Here there are 13 films with (11-20) faces that contain oxygen, and the goal is the one whose ionisation energy comes to 4.30 eV, within 0.10 eV. Each candidate is calculated separately with r2SCAN, using VASP 6.6.1. The earlier calculations give us the band gap of every candidate, as the table shows:

```
candidate        crystal structure    film  band gap (eV)
LuYO3(11-20)                  P3m1   7.3 Å          3.122
MgZnO2(11-20)                 P3m1   6.5 Å          2.729
Al2CO(11-20)                 P-6m2   5.2 Å          2.177
LiNbO3(11-20)                  R3c  10.3 Å          3.593
CdHClO(11-20)               P6_3mc   5.5 Å          3.465
KBrO3(11-20)                   R3m   5.9 Å          4.941
RbSrCO3F(11-20)              P-6m2   7.9 Å          4.188
CdGeO3(11-20)                 R-3c   5.3 Å          1.725
LaCuO2(11-20)                 R-3m   5.8 Å          1.960
CaSb2O6(11-20)               P-31m   5.3 Å          2.821
ScInO3(11-20)                  R3m   3.4 Å          2.603
CdO(11-20)                wurtzite   3.6 Å          1.511
CuRhO2(11-20)                 R-3m   9.2 Å          0.215
```

What guides the choice is a trend in earlier results for films with (11-20) faces that contain oxygen: where the band gap is larger, the ionisation energy is mostly higher too.

1. The first calculation is for LaCuO2(11-20), and the result is 3.34 eV.
2. Since that is too low, CaSb2O6(11-20), with a larger band gap of 2.821 eV, is next. Result: 7.20 eV.
3. Drawing a straight line through the last two points, the target should sit near a band gap of 2.174 eV. The closest remaining candidate is Al2CO(11-20), at 2.177 eV, which gives 4.96 eV.

If you put the results up on the board next to the rule that guided the search, they say the band gap of the crystal we are looking for ought to lie between 1.960 eV and 2.177 eV. When we check the candidates we have not tried yet, though, none of them lands in that range. The nearest result was 4.96 eV, which came from Al2CO(11-20).